The question is which biaxial strain in the (001) plane brings the in-plane stress of Rb2InCuCl6 (Fm-3m) to -0.6 GPa within 0.1 GPa. It is answered by runs with PBEsol in VASP. Runs are possible only at -2.4, -1.2, +1.2 and +2.4 %.

The first run, at -2.4 %, gives -1.5 GPa. So far the value is too low. It is known that more stretching needs more tensile stress. This points to +1.2 % as the next setting. The result is 0.1 GPa. By a straight line through the last two results, the target lies at about -0.4 %. The nearest setting available is -1.2 %. There the result is -0.6 GPa. This matches the target of -0.6 GPa within the tolerance. The search stops here.